The target is a maximum atomic spin moment of 2.60 μB for FeNi (P4/mmm), with a tolerance of 0.01 μB. The setting varied is biaxial strain in the (100) plane, and each point is calculated with PBEsol in VASP 6.6.1. Only -1.5, 0, +1.5 and +3 % can be used as settings for the runs.

A first calculation at 0 % returns 2.53 μB. The value is too low, but a single point gives no direction. At +1.5 % the result is 2.57 μB.

A straight line through the last two runs reaches the target at about +2.6 %. The nearest available setting is +3 %, which gives 2.60 μB. That matches the target of 2.60 μB within the tolerance, and the search stops here.